The question was which of 13 crystals that contain arsenic has a Debye temperature of 223.0 K, to within 20.0 K. I calculated the Debye temperature for one candidate at a time with GFN1-xTB in tblite.

For each candidate, the mean nearest-neighbour distance is known from earlier work, and I've listed it below.

| candidate | structure | mean nearest-neighbour distance (Å) |
|---|---|---|
| Al3Ga3As2P4 | Cm | 2.406 |
| Al2GaAsP2 | I-4m2 | 2.397 |
| B6AsP2N3 | P31m | 1.713 |
| B3AsP2 | Cmc2_1 | 1.987 |
| GaAlAs2 | I-42d | 2.438 |
| AlGa2As2P | P3m1 | 2.427 |
| Al4In3As3P4 | R3m | 2.431 |
| Al5B2As5P2 | R3m | 2.253 |
| Al2GaAs3 | Cm | 2.428 |
| GaAl3As4 | P3m1 | 2.426 |
| Al3As2P | Cmc2_1 | 2.383 |
| In4AsP3 | R-3m | 2.690 |
| In3AsP2 | I-4m2 | 2.590 |

For crystals that contain arsenic, previous results suggest that where the mean nearest-neighbour distance is larger, the Debye temperature is mostly lower. I let that guide the search.

1. Al2GaAs3 was calculated first and gave a Debye temperature of 304.0 K.
2. Since the result is above the target, I picked In3AsP2, whose mean nearest-neighbour distance is larger, at 2.590 Å. It came out at 229.5 K.

So this is the crystal in question, and the search ended after two runs.